### Matching a target longitudinal speed of sound among crystals of four elements

The search looked for a longitudinal speed of sound of 8.3 km/s, within 0.1 km/s, among 10 crystals of four elements. Each candidate was calculated in turn in VASP at the PBEsol level. The following table lists the volume per atom of every candidate, as obtained in earlier calculations.

| candidate | volume per atom (Å³) |
|---|---|
| CuAuPd4Sn2 (Pmmm) | 15.839 |
| ScIn2Cu3O6 (C2/m) | 13.377 |
| CsGeBrCl2 (P4/mmm) | 29.923 |
| ZnBe3SeS3 (R3m) | 16.121 |
| MgZnIn4O8 (F-43m) | 12.775 |
| MgCdSi2P4 (I-4) | 20.830 |
| HfSiGe4N8 (R3m) | 10.261 |
| SrMg2AsP (P3m1) | 23.673 |
| Ba2NbFeO6 (P4/mmm) | 13.176 |
| MgAlGaO4 (Imma) | 9.983 |

The search was guided by a trend seen earlier for crystals of four elements: where the volume per atom was larger, the longitudinal speed of sound was mostly lower.

ZnBe3SeS3 was calculated first. Its longitudinal speed of sound was 6.7 km/s. To raise the value, MgAlGaO4 was calculated next, its volume per atom being 9.983 Å³ and thus smaller. The result was 8.3 km/s. As this crystal met the target of 8.3 km/s, it was taken as the result of the search.